Searching crystals that contain selenium for a given density

The question is which of 12 crystals that contain selenium has a density of 2.513 g/cm³, within 0.200 g/cm³. The density is calculated for one candidate at a time with LDA in GPAW 26.7.0. For each candidate, the known mean atomic mass is given in the following table.

```json
[
  {"candidate": "SiSe2", "structure": "Pa-3", "mean atomic mass (u)": 62.01},
  {"candidate": "Zn4TeSeS2", "structure": "P3m1", "mean atomic mass (u)": 66.53},
  {"candidate": "RuSe2", "structure": "Pnnm", "mean atomic mass (u)": 86.34},
  {"candidate": "ReSeS", "structure": "P-3m1", "mean atomic mass (u)": 99.08},
  {"candidate": "HgSe2", "structure": "Pa-3", "mean atomic mass (u)": 119.51},
  {"candidate": "Na4SeS", "structure": "P4/mmm", "mean atomic mass (u)": 33.83},
  {"candidate": "Zn2CdTe2Se", "structure": "I-4m2", "mean atomic mass (u)": 96.22},
  {"candidate": "Se3S", "structure": "Im-3m", "mean atomic mass (u)": 67.24},
  {"candidate": "Cs2YAsSe", "structure": "P-6m2", "mean atomic mass (u)": 101.72},
  {"candidate": "Ge4Se3S", "structure": "P4/mmm", "mean atomic mass (u)": 69.94},
  {"candidate": "MgZnSe2", "structure": "Pmc2_1", "mean atomic mass (u)": 61.91},
  {"candidate": "ScAlSe3", "structure": "P3m1", "mean atomic mass (u)": 61.77}
]
```

Among crystals that contain selenium, the earlier results show a trend: a higher mean atomic mass mostly comes with a higher density. This tells us where to look.

1. First up is Zn4TeSeS2, and its density is 5.209 g/cm³.
2. The value is above the target. A crystal with a lower mean atomic mass is needed, so I took Na4SeS (mean atomic mass of 33.83 u), and it gives 2.436 g/cm³.

That is within tolerance, so this crystal is the answer to the search.